Finding the biaxial strain in the (001) plane that gives SiO2 (P4_12_12) a chosen strain normal to the plane

The aim is to set the biaxial strain in the (001) plane so that SiO2 (P4_12_12) reaches a strain normal to the plane of -0.565 %, to within 0.060 %. Calculations with PBEsol in the unnamed code are used for this. Calculations can be run at -1.5, -0.75, +0.75 and +1.5 %, and at no other setting.

The first run is at -0.75 %. It gives -0.289 %.

That is too high. A second point is needed to see the trend. At -1.5 % the value is -0.546 %.

This is close enough: -0.546 % at -1.5 %. The search is over after two runs.